Search over 11 crystals that contain bismuth for a maximum zone-centre phonon frequency without LO shift of 117.7 cm⁻¹ within 20.0 cm⁻¹. Method: MACE-MPA-0 in MACE, one candidate per run. The table lists the bulk modulus of every candidate, as known from earlier calculations.

```
candidate  structure  bulk modulus (GPa)
InAu2BiO4      P-3m1                92.0
Au2SnBi        P-6m2                67.5
In4BiSbP2        R3m                45.1
Th2BiIO2        P4mm                53.5
CdBi2O6     P4_2/mnm               106.4
NaBiTe2         Fdd2                17.6
CuPdSnBi        P3m1                74.0
Fe3Bi3S8        R-3m                51.5
NaLuBiI       P4/mmm                35.0
GaInBi2O6         R3               130.4
NiPdBi2        P-3m1                79.8
```

Guide: for crystals that contain bismuth, earlier results show a higher maximum zone-centre phonon frequency without LO shift mostly where the bulk modulus is higher.

For InAu2BiO4, tried first, the maximum zone-centre phonon frequency without LO shift comes out at 545.0 cm⁻¹.

Too high, hence NaLuBiI, with bulk modulus 35.0 GPa, which is lower. It gives 163.8 cm⁻¹.

A linear estimate places the target near a bulk modulus of 28.1 GPa. Of the remaining candidates, NaBiTe2 (17.6 GPa) is closest and yields 118.3 cm⁻¹.

This is the crystal sought. The search took three runs.